Which biaxial strain in the (0001) plane gives Si4GeSn3 (R3m) a density of 4.45 g/cm³, to within 0.01 g/cm³? This is determined by calculations with PBEsol in VASP 6.6.1. Only the settings -1.6, -0.8, 0, +0.8 and +1.6 % are available for runs.

Starting at +1.6 % gives 4.34 g/cm³. The current value is too low. Since stretching a crystal usually lowers its density, the next run uses 0 %, which gives 4.45 g/cm³. This is within the tolerance, and the search ends after two runs.